## Search among crystals of three elements for a given density

The question here is which of 12 crystals of three elements has a density of 4.77 g/cm³, within 0.30 g/cm³. I calculated the density for one candidate at a time with PBEsol in GPAW 26.7.0.

The following table gives the known mean atomic mass for every candidate.

| candidate | structure | mean atomic mass (u) |
|---|---|---|
| Ga3AlN4 | Pm | 37 |
| AlCuO2 | P4mm | 31 |
| YAlO3 | R-3c | 33 |
| CuRhO2 | R-3m | 50 |
| CuPdSb2 | P-3m1 | 103 |
| BeSiP2 | R3m | 25 |
| Y4As2Te3 | P-6m2 | 99 |
| NiPtS2 | P-3m1 | 79 |
| LiZr2Hf | Pmm2 | 92 |
| TaVN2 | P4/mmm | 65 |
| Nb2WMo2 | C2/m | 112 |
| AlGa2As3 | Imm2 | 65 |

Among crystals of three elements, a higher mean atomic mass has mostly gone with a higher density in earlier results. This guided the choice of candidates.

I began with Nb2WMo2, which gave 11.56 g/cm³. As the result was above the target, the next candidate needed a lower mean atomic mass. Ga3AlN4, with 37 u, gave 5.27 g/cm³. A straight line through the last two results put the target at a mean atomic mass of about 31 u. Of the remaining candidates, AlCuO2 came nearest (31 u) and gave 4.85 g/cm³. That places the crystal within the tolerance, and the search among the candidates ended there.